Screening of crystals of four elements for a target elastic constant C12

An elastic constant C12 of 63 GPa, within 2 GPa, is the target for a search among 12 crystals of four elements. The calculations use rVV10 in the unnamed plane-wave code, one candidate after another. From earlier calculations, the candidates have the following values of formation energy:

| candidate | formation energy (eV/atom) |
|---|---|
| WMoTe2Se2 (P-6m2) | -0.289 |
| NbWMo2S8 (P-6m2) | -0.990 |
| Zr2TeSe2S (P3m1) | -1.148 |
| Cr2SiGeS6 (R3) | -0.650 |
| PbAs2Te2S2 (R-3m) | -0.248 |
| In2GeBi2Te7 (P-3m1) | -0.202 |
| La2SeCl2F2 (R-3m) | -3.165 |
| NbReMo2S8 (P-6m2) | -0.859 |
| CaCdPF (P4/nmm) | -1.810 |
| PbSb2Te2S2 (R-3m) | -0.354 |
| ZrWTe2S2 (P-6m2) | -0.614 |
| PbBi2Te2S2 (R-3m) | -0.438 |

Earlier results for crystals of four elements show that those with a higher formation energy mostly have a lower elastic constant C12. This guides the choice among the candidates.

For the first candidate, PbAs2Te2S2, the elastic constant C12 comes out as 24 GPa.

The result is too low. A crystal with a lower formation energy follows, Zr2TeSe2S at -1.148 eV/atom, and gives 42 GPa.

This is too low, so the next candidate has a lower formation energy: CaCdPF, at -1.810 eV/atom. It gives 28 GPa.

Against the rule of thumb, CaCdPF moved the result away from the target. The formation energy alone does not decide the outcome. Since the value lies below the target, La2SeCl2F2 is chosen next for its lower formation energy of -3.165 eV/atom. It yields 62 GPa.

This is the crystal that was looked for, and the search stops here.